## Selecting from crystals of space group P-6m2 by minimum optical phonon frequency

Calculations with PBE in the unnamed plane-wave code, one candidate at a time, are to find which of 12 crystals of space group P-6m2 has a minimum optical phonon frequency of 67 cm⁻¹ within 4 cm⁻¹.

For each candidate the bulk modulus is known from earlier calculations and appears in the following table.

```
candidate  bulk modulus (GPa)
ZnIn2SiO6                 109
Pd2BiAs                   102
GaInAg2O4                 119
TiNb3C2N2                 290
TaNb2P3                   190
TiNb3N4                   297
HfNb3C2N2                 287
Sc2InCuO4                 121
La3ScGe3                   56
TaNbN2                    326
TaNb2C3                   277
LuGaIn2O6                 148
```

Since earlier results for crystals of space group P-6m2 mostly pair a higher bulk modulus with a higher minimum optical phonon frequency, the search is steered accordingly.

First, TiNb3N4 is calculated, giving 123 cm⁻¹.

Since the result lies above the target, the next candidate should have a lower bulk modulus. The choice is TaNb2P3 (190 GPa), giving 141 cm⁻¹.

Against expectation from the bulk modulus, the result for TaNb2P3 lies further from the target. Further candidates follow. Since the result is too high, La3ScGe3 is taken next, with its lower bulk modulus of 56 GPa. It gives 64 cm⁻¹.

The result meets the target of 67 cm⁻¹ within the tolerance, so this is the crystal sought.